**Selecting among crystals of space group P-43m that contain sulfur by minimum direct gap**

Out of 10 crystals of space group P-43m that contain sulfur, one with a minimum direct gap of 2.51 eV is wanted, within 0.08 eV. The minimum direct gap of each candidate is calculated separately, with PBE0@PBE in GPAW. The crystal structures had been relaxed with PBEsol before these calculations were run. The known mean atomic mass of all candidates is listed below.

| candidate | mean atomic mass (u) |
|---|---|
| Tl4SnS4 | 118 |
| Zr3HfS8 | 59 |
| Cs4SnS4 | 87 |
| Mg3CdS4 | 39 |
| Na3CaYS4 | 36 |
| Li4SO | 13 |
| Rb4SnS4 | 65 |
| Ag4SO | 80 |
| K4SnS4 | 45 |
| ZnCd3S4 | 66 |

Earlier results for crystals of space group P-43m that contain sulfur show that those with a higher mean atomic mass mostly have a smaller minimum direct gap. This guides the choice of candidates.

We start with Cs4SnS4, which gives 4.23 eV. This is too high, so the next candidate has a higher mean atomic mass: Tl4SnS4, whose mean atomic mass is 118 u. It gives 2.56 eV. The result lies within the tolerance, which makes this the crystal the search set out to find.